The aim is to find the biaxial strain in the (010) plane that brings the in-plane stress of Al3Ga2InN6 (Cm) to 5.67 GPa, within 0.80 GPa. We answer this with PET-OMat-S in UPET. The available settings are limited to -2.4, -1.2, +1.2 and +2.4 %.

At -1.2 %, the first calculation yields -4.37 GPa. The current value is too low. Since more stretching needs more tensile stress, the next run uses +2.4 % and gives 8.15 GPa.

From a straight line through the two most recent runs, the target lies at roughly +1.7 %. At +1.2 %, the closest available setting, we find 4.14 GPa. None of the available settings gives a result within the tolerance. The results for the neighbours +1.2 % and +2.4 % enclose the target of 5.67 GPa, and +1.2 % lies nearest with 4.14 GPa. Interpolating linearly between them gives roughly +1.7 % for the target.